Which biaxial strain in its plane gives GaSe (single layer) the ionisation energy we want?

I want the ionisation energy of GaSe (single layer) to come to 6.740 eV, within 0.006 eV, and I search for the biaxial strain in its plane that achieves this with PBE0@PBE calculations in GPAW 26.7.0. For the structures themselves I relied on a prior relaxation with PBEsol. For this exercise, runs are possible at -0.8, 0, +0.8 and +1.6 % only.

Starting at 0 %, I obtain 6.697 eV.

I am below the target and do not yet know in which direction to go. At -0.8 % I get 6.742 eV.

The result lies within the tolerance, so I am done after two runs.

Exactly 6.740 eV would lie at about -0.764 %, interpolating between the runs.